This search seeks the pressure for which Li2MoGeO6 (R-3) has a band gap of 4.085 eV, with a tolerance of 0.008 eV. Each run is an HSE06@PBE calculation performed in GPAW. All structures were first relaxed using r2SCAN, and the present calculations were performed on these relaxed structures. Calculations are available only at the following settings: 0, 2, 4, 6 and 8 GPa.

Starting at 0 GPa, one obtains 4.024 eV. The first run used the extreme setting, and the value it gave is too low. Only settings on one side of the range remain, so 4 GPa is tried next. It gives 4.102 eV. The results at 0 GPa and 4 GPa enclose the target. The intermediate setting 2 GPa is therefore tried, with the result 4.063 eV. The adjacent settings 2 GPa and 4 GPa enclose the target of 4.085 eV between their results, and no further setting lies between them. Neither result is within the tolerance. The closest result is that of 4 GPa, 4.102 eV, and a straight line between the two reaches the target near 3.1 GPa.

All runs of this study are tabulated below in the order of their execution.

```
pressure (GPa)  band gap (eV)
0                       4.024
4                       4.102
2                       4.063
```